We want the share of Na replaced by Li that brings the volume per atom of Na2O (antifluorite) to 13.03 Å³, give or take 0.30 Å³. Calculations with PBEsol, run in Quantum ESPRESSO 7.5, are used to find it. For reference, the available settings are 0, 25, 50, 87.5 and 100 %, and no others.

At 0 % the calculation returns 14.17 Å³. Value too high on the first run, at the limit of the range. With only one side left to try, 50 % is the obvious next step. It returns 11.49 Å³. Drawing a straight line through the last two points puts the target near 21 %. We run the nearest available setting, 25 %, and get 12.91 Å³. Inside the tolerance, so no further runs are needed. Three runs in all.